Task: find the pressure at which ZrTaGe2 (Pmm2) has a lattice parameter a of 2.974 Å (tolerance 0.004 Å). Calculations are run with PBEsol in Quantum ESPRESSO. The available settings are limited to 0, 2.5, 5 and 10 GPa.

The first run is made at 0 GPa. Result: 3.052 Å. Because pressure usually shortens the lattice parameters, and the value obtained so far is too high, the search was moved to 2.5 GPa. This run gave 3.030 Å. By a straight line through the two latest results, the target lies at about 8.9 GPa. The run at 10 GPa, nearest to it, gives 2.972 Å. This is within the tolerance, and the search ends.